We calculate the mean nearest-neighbour distance of 11 crystals that contain nickel one by one with PBE in VASP 6.6.1 until one lands within 0.0100 Å of 2.4483 Å.

Below, the table shows the mean atomic mass already available for all candidates.

| candidate | mean atomic mass (u) |
|---|---|
| AlFeNi6 (P4/mmm) | 54.37 |
| NiCu3 (Cu3Au type) | 62.33 |
| AlNi12Si2Ge (I4/mmm) | 53.76 |
| Ta4CoNi3Si4 (Pm) | 89.26 |
| NiPdRuSi6 (P3m1) | 48.30 |
| Cr2NiO4 (Imma) | 32.38 |
| Mn2Fe3Ni3Pt4 (Amm2) | 102.82 |
| Ni3PtSn4 (R3m) | 105.75 |
| Ni3PdSi3Ge (Pm) | 54.92 |
| Ni3Cu3Si2 (R-3m) | 52.86 |
| Ni7Pd (Fm-3m) | 64.66 |

Within crystals that contain nickel, a higher mean atomic mass mostly means a larger mean nearest-neighbour distance, as earlier results show. This trend steers the selection.

The first calculation, for AlFeNi6, returns a mean nearest-neighbour distance of 2.4959 Å. That is too high, so the next candidate has a lower mean atomic mass: NiPdRuSi6, at 48.30 u. It gives 2.4007 Å. Fitting a straight line to the last two points gives a mean atomic mass of roughly 51.34 u. Of the remaining crystals, Ni3Cu3Si2 comes closest at 52.86 u. It yields 2.4284 Å. The result falls short of the target. We move to a higher mean atomic mass and take AlNi12Si2Ge (53.76 u), which yields 2.4691 Å. After four runs, the search stops with no hit. The rule that guides it points to a mean atomic mass from 52.86 u to 53.76 u, and the remaining candidates all lie outside that window. Ni3Cu3Si2 comes closest, with 2.4284 Å.